## Finding the biaxial strain in the (100) plane that gives YNbO4 (I-4m2) a chosen volume per atom

At which biaxial strain in the (100) plane does the volume per atom of YNbO4 (I-4m2) reach 14.987 Å³, to within 0.030 Å³? Calculations with PBEsol in VASP 6.6.1 are used to find out. Runs are possible at -1.2, 0, +1.2 and +2.4 % and at no other settings.

Starting at 0 %, we obtain 14.530 Å³. As things stand the result is too low. We know that stretching a crystal usually gives it more volume, and this points towards +2.4 %. That setting gives 14.991 Å³. That is close enough to the target to count, and the search ends here. An interpolation between the runs puts the point of exactly 14.987 Å³ at roughly +2.38 %.